For ZnCdO2 (P4/mmm), I'm looking for the strain along [001] under uniaxial stress that gives a volume per atom of 12.195 Å³ ± 0.007 Å³, using MACE-MPA-0 in MACE. The runs are limited to the following settings: 0, +1.2, +2.4 and +3.6 %.

Starting point 0 %, result 12.057 Å³. The value so far is too low. Since stretching a crystal usually gives it more volume, the next run goes to +2.4 %, which gives 12.145 Å³.

A linear estimate gives about +3.8 %. The closest available setting is +3.6 %, with 12.197 Å³. Good enough. The search ends here, after three runs in total.

Here are all the runs described above, in the order they were made.

<table>
<tr><th>strain (%)</th><th>volume per atom (Å³)</th></tr>
<tr><td>0</td><td>12.057</td></tr>
<tr><td>2.4</td><td>12.145</td></tr>
<tr><td>3.6</td><td>12.197</td></tr>
</table>